The search is for a crystal among 13 crystals of space group Cm whose effective hole mass is 0.59 mₑ within 0.05 mₑ. Calculations with PBE+D3(BJ) in GPAW are done for one candidate at a time. Values of band gap known from earlier calculations are listed below for each candidate:

<table>
<tr><th>candidate</th><th>band gap (eV)</th></tr>
<tr><td>Sb4TeSe3S2</td><td>0.30</td></tr>
<tr><td>Hf2Se3S</td><td>0.38</td></tr>
<tr><td>ZrHf3N4Cl4</td><td>2.04</td></tr>
<tr><td>Si2Se3S</td><td>1.68</td></tr>
<tr><td>Ga4TeSe3</td><td>0.56</td></tr>
<tr><td>Ga2InSe2S</td><td>0.80</td></tr>
<tr><td>W4Te3Se5</td><td>0.77</td></tr>
<tr><td>Ga6TeSe5</td><td>0.66</td></tr>
<tr><td>Si2SeS3</td><td>2.23</td></tr>
<tr><td>InBi2SbS6</td><td>0.82</td></tr>
<tr><td>WMo2Se6</td><td>0.78</td></tr>
<tr><td>In4TeSeS2</td><td>0.50</td></tr>
<tr><td>Hf2TiSnS8</td><td>0.33</td></tr>
</table>

Among crystals of space group Cm, band gap and effective hole mass mostly rise together according to earlier results. This trend was used to pick the next candidate.

Starting with In4TeSeS2, a value of 0.19 mₑ is found. The value is too low. A candidate with a larger band gap, InBi2SbS6 at 0.82 eV, was calculated next and yields 0.61 mₑ. This crystal meets the tolerance and is the one that was looked for.